For InFe3O6 (R3), we look for the biaxial strain in the (0001) plane that gives a band gap of 0.26 eV, accepting a deviation of 0.01 eV. The runs are done with SIESTA at the LDA level. All structures come from a preceding relaxation carried out with PBEsol. No settings other than -1.5, 0, +1.5 and +3 % can be used for a run.

We begin with 0 %, which yields 0.32 eV. The value is above the target. A single run does not show the direction, so we try +3 % next and obtain 0.38 eV. The direction was wrong. We therefore go to -1.5 %, on the opposite side, and obtain 0.26 eV. That is close enough to the target, and no further run is needed.